Using LDA in VASP, we look for the strain along [0001] under uniaxial stress that gives ZrTa3AlC5 (R3m) a volume per atom of 10.836 Å³, within 0.007 Å³. We are restricted to the settings -2.25, -1.5, -0.75 and 0 %, since these are the only ones for which calculations can be run.

The search starts at 0 %, where the calculation gives 10.887 Å³. It helps here to recall that stretching a crystal usually gives it more volume. The value obtained so far is too high, so the next run uses -0.75 %, on the side this indicates, and yields 10.841 Å³. This lies within the tolerance of the target, so the search ends after two runs.